## The biaxial strain in the (110) plane required for a prescribed density in GaNi (CsCl type)

Using VASP at the revTPSS level, I search for the biaxial strain in the (110) plane that brings the density of GaNi (CsCl type) to 9.39 g/cm³, with a tolerance of 0.02 g/cm³. I could only run calculations at -3, -2, -1 and 0 %, so the answer is restricted to these settings.

At -1 %, the first calculation yields 9.17 g/cm³.

At this point my result was too low. It is known that stretching a crystal usually lowers its density, so the next setting I chose was -3 %, and it yielded 9.39 g/cm³. This is close enough to 9.39 g/cm³ to meet the tolerance, and I stopped there.